One at a time, 10 crystals of space group R3m are calculated with vdW-DF-cx in SIESTA until one has a density of 4.79 g/cm³, within 0.20 g/cm³.

Below are the candidates and their already known mean atomic mass.

| candidate | mean atomic mass (u) |
|---|---|
| Mg2PI | 51.62 |
| Mg2PCl | 28.76 |
| HfTiNb2Si4 | 65.56 |
| In2SbP | 95.59 |
| Zn2SeS | 60.45 |
| Mg2PBr | 39.87 |
| MgCdTe2 | 97.98 |
| MoTeS | 85.20 |
| LiCrSeS | 42.49 |
| Cd2SeS | 83.96 |

Among crystals of space group R3m, a higher mean atomic mass has mostly gone with a higher density in earlier results. The search uses this as a guide, within crystals of space group R3m.

1. Starting with Mg2PI, the result is 2.81 g/cm³.
2. The result falls short. Choosing a higher mean atomic mass leads to Cd2SeS (83.96 u), which gives 5.27 g/cm³.
3. Above the target, so the search moves to a lower mean atomic mass. HfTiNb2Si4, with 65.56 u, gives 6.32 g/cm³.
4. Against the rule of thumb, HfTiNb2Si4 ends up further from the target. Clearly mean atomic mass is not the only factor. The search goes on. Since the value is too high, Zn2SeS is chosen for its lower mean atomic mass of 60.45 u. Its result is 4.77 g/cm³.

This is the crystal in question, and the search ends.